This section searches 10 crystals that contain aluminium for a minimum direct gap of 3.74 eV within 0.10 eV. Each candidate is calculated in turn with PW91 in GPAW. Before these calculations, the crystal structures are relaxed with PBE. The table below lists the known mean atomic mass of every candidate.

```
candidate           mean atomic mass (u)
AlGa4InN6 (P3m1)                    42.1
AlGaO3 (R3)                         28.9
InAlSb2 (R3m)                       96.3
AlInCu2O4 (P-3m1)                   41.6
Al2O3 (R-3c)                        20.4
AlGaIn2S6 (R3)                      51.9
Al2S3 (R-3)                         30.0
Ca4Al6SO12 (I-43m)                  23.8
AlAgS2 (I-42d)                      49.7
Al3BiAs2O12 (C2)                    35.1
```

The choice follows a trend from earlier results for crystals that contain aluminium: where the mean atomic mass is higher, the minimum direct gap is mostly smaller. We begin with AlAgS2, which gives 1.84 eV. To bring the result up, we take a crystal with a lower mean atomic mass, namely Ca4Al6SO12 at 23.8 u. Its result is 3.74 eV. This crystal is the one the search looks for, so it ends here.